Among 11 films that contain selenium, one with an ionisation energy of 4.9 eV, within 0.1 eV, was sought. Candidates were calculated one after another with LDA, using GPAW. All crystals were taken in structures that had already been relaxed with r2SCAN. Values of band gap from earlier calculations were available for all candidates and are given below.

| candidate | crystal structure | film | band gap (eV) |
|---|---|---|---|
| CdSeO4(100) | Pmn2_1 | 13.1 Å | 2.02 |
| GeSn2Te2Se(11-20) | P3m1 | 8.5 Å | 0.83 |
| Cs2Se(001) | Pnma | 21.4 Å | 1.53 |
| InCuSe2(110) | I-42d | 4.1 Å | 1.32 |
| Li2InSbSe4(100) | I-4m2 | 8.4 Å | 0.25 |
| GaTlSe2(100) | I4/mcm | 15.9 Å | 0.57 |
| Li3AlGa2Se3S3(010) | Cm | 11.0 Å | 2.02 |
| Cs2SeBr6(111) | Fm-3m | 6.2 Å | 2.06 |
| Pb3TeSe2(001) | Immm | 19.8 Å | 0.20 |
| ZnHgSeS(11-20) | R3m | 8.1 Å | 1.14 |
| MgCd2Te2Se(11-20) | P3m1 | 4.5 Å | 2.18 |

For films that contain selenium, earlier results indicated that the ionisation energy was mostly higher where the band gap was larger. This rule guided the search. For the first candidate, Pb3TeSe2(001), the result was 4.7 eV. Too low. The search moved to a larger band gap and chose Li2InSbSe4(100), at 0.25 eV, which gave 4.9 eV. The crystal therefore met the requirement, and the search stopped here.